How to find the biaxial strain in the (001) plane that gives TaNbO5 (Cm) a wanted band gap

Our question is simple to state: what biaxial strain in the (001) plane brings the band gap of TaNbO5 (Cm) to 2.938 eV, to within 0.010 eV? Calculations with PBE in CP2K will tell us. Runs are available at -2.25, -1.5, -0.75 and 0 % and at no other settings.

A first calculation at 0 % yields 2.789 eV. The value from the first run, made at the end of the range, is too low. The remaining settings all lie on one side, so -1.5 % comes next. It yields 2.915 eV.

The last step went the right way but not far enough, so we go further, to -2.25 %. This gives 2.965 eV. No setting reaches the target within the tolerance. The target of 2.938 eV lies between the results for the neighbouring settings -2.25 % and -1.5 %, but neither result is close enough. The closest is -1.5 %, with 2.915 eV. A straight line between the two results reaches the target at about -1.85 %.